# Finding a crystal with a set density among crystals that contain manganese

Which of 14 crystals that contain manganese has a density of 10.508 g/cm³, within 0.200 g/cm³? Candidates are calculated one at a time, using PBEsol in Quantum ESPRESSO 7.5. The mean atomic mass of all candidates is already at hand:

```
candidate	mean atomic mass (u)
MnFe3NiPd (Pm)	64.6
MnFe2Co (P3m1)	56.4
Mn3Fe4Co (C2/m)	55.9
LiVMnF6 (P4_2nm)	25.2
Mn2Co3Pd (P3m1)	65.5
Mn3FeNi12 (Im-3m)	57.8
MnPtGe (P4_2/mmc)	107.5
MnGaNi2 (I4/mmm)	60.5
LiMn (CsCl type)	30.9
Mn2CrSe3 (Immm)	66.5
Mn5CdTe (P4/mmm)	73.5
Mn3CoO4 (R-3m)	36.0
Mn2Fe2N (Cmmm)	47.1
Li7Mn4CoO12 (C2)	21.6
```

The choice is guided by earlier results for crystals that contain manganese. There, a higher mean atomic mass usually means a higher density.

1. Mn3Fe4Co is calculated first. It gives 8.558 g/cm³.
2. Too low. Mn5CdTe, with a higher mean atomic mass of 73.5 u, comes next. It yields 7.767 g/cm³.
3. Against expectation, Mn5CdTe moved the result away from the target. The mean atomic mass does not explain everything. As the result is too low, we proceed to MnPtGe, whose mean atomic mass of 107.5 u is higher. The calculation gives 10.378 g/cm³.

This crystal fits the requirement. No further candidates are needed.